A target density among crystals with the rock-salt structure

Search among 14 crystals with the rock-salt structure for a density of 3.85 g/cm³, within 0.30 g/cm³. Each candidate is calculated separately with PBE+D4, using VASP 6.6.1. Known in advance for every candidate: the mean atomic mass.

```
candidate,mean atomic mass (u)
AlN,20.5
InP,72.9
CdO,64.2
NaCl,29.2
SrO,51.8
CaSe,59.5
CdS,72.2
PbTe,167.4
CdSe,95.7
NaB,16.9
EuO,84.0
KBr,59.5
HfC,95.3
SnSe,98.8
```

Within crystals with the rock-salt structure, earlier results show that candidates with a higher mean atomic mass mostly have a higher density. The next candidate is chosen accordingly.

EuO is calculated first and gives 8.88 g/cm³. Too high. Next is a crystal with a lower mean atomic mass, namely AlN (20.5 u), which gives 4.15 g/cm³. This crystal meets the target 3.85 g/cm³ within the tolerance, so it is the one sought. The search ends after two runs.